A survey of crystals of three elements in search of a wanted minimum optical phonon frequency

The question here is which of 11 crystals of three elements has a minimum optical phonon frequency of 48.12 cm⁻¹, within 4.00 cm⁻¹. The minimum optical phonon frequency is calculated with rigid-ion Morse in LAMMPS 22 Jul 2025, one candidate at a time.

The table below lists the bulk modulus of each candidate, taken from earlier calculations.

| candidate | structure | bulk modulus (GPa) |
|---|---|---|
| CaZrO3 | Cm | 107.32 |
| MgZn5O6 | C2 | 146.07 |
| Si2SnO6 | C2 | 21.94 |
| MgNiO2 | C2/m | 180.13 |
| Zn5CoO6 | P3m1 | 144.95 |
| GeSnO4 | F-43m | 93.01 |
| MgZn4O5 | Cm | 145.04 |
| MgSiO3 | R3c | 208.30 |
| Mg2Zn5O7 | Cm | 142.27 |
| MgTiO3 | C2/m | 138.40 |
| TiSiO4 | P2_1 | 6.61 |

Earlier results help here. Among crystals of three elements, those whose bulk modulus is higher mostly have a minimum optical phonon frequency that is higher, and this guides the choice.

1. A first calculation for Si2SnO6 yields a minimum optical phonon frequency of 101.16 cm⁻¹.
2. The result is too high. Following the rule of thumb, we pick TiSiO4, which has a lower bulk modulus of 6.61 GPa, and obtain 48.72 cm⁻¹.

That settles the search: this crystal is the one that was looked for.